We ask at which strain along [11-20] under uniaxial stress the transverse strain of CdPbTeSe (R3m) reaches -0.933 %, within 0.100 %. r2SCAN calculations in VASP answer this. Calculations are available only at -3, -1.5, +1.5 and +3 %.

The first run, at +1.5 %, gives -0.493 %. Because a crystal that is stretched in one direction usually shrinks across it, a result that is too high points to +3 %. That setting gives -0.975 %. It matches the target of -0.933 % within the tolerance. No further runs are needed.